To find the pressure at which AuTe2Cl (Cmcm) has a density of 7.49 g/cm³ (within 0.02 g/cm³), calculations were run with PBE using VASP 6.6.1. Within this data set, results can only be looked up at 0, 0.5, 1, 1.5 and 2 GPa.

The first run, at 0 GPa, gives 7.15 g/cm³. At this point the value is too low. The search continues on the side given by the fact that pressure raises the density, which leads to 1 GPa and a result of 7.40 g/cm³. A straight line through the last two runs reaches the target at about 1.36 GPa. The nearest available setting is 1.5 GPa, which gives 7.50 g/cm³. Since this falls within the tolerance, the search is complete.